## Choice of thickness of a film with (100) faces to reach a specified mean nearest-neighbour distance for MgSiN2 (Pna2_1)

The question addressed here is which thickness of a film with (100) faces gives MgSiN2 (Pna2_1) a mean nearest-neighbour distance of 1.789 Å, to within 0.002 Å. Runs are carried out with PBE in Quantum ESPRESSO 7.5. Calculations can be run only at the following settings: 5.3, 8, 10.6 and 13.3 Å.

Run one is made at 13.3 Å and gives 1.800 Å.

Next is 8 Å, which gives 1.773 Å. It was chosen because the first run, at an extreme of the range, gave a value above the target, so only one side of the range was left to search.

Since the target falls between the values at 8 Å and 13.3 Å, a run at 10.6 Å, which sits between them, comes next. This gives 1.790 Å.

This is within tolerance of the target, so the search ends here.